We have been determining, by calculation with PBE in VASP, which strain along [100] under uniaxial stress gives NbW2Mo2 (Fmmm) a mean nearest-neighbour distance of 2.7492 Å to within 0.0007 Å. The set of settings we were able to run comprises -1, 0, +1 and +2 % and nothing else.

A first run at 0 % yielded 2.7407 Å. Since stretching a crystal usually moves its atoms apart, and the value found so far was too low, the search shifted to +2 %, where the result was 2.7496 Å. This lies within the tolerance, so the search ended here after two runs.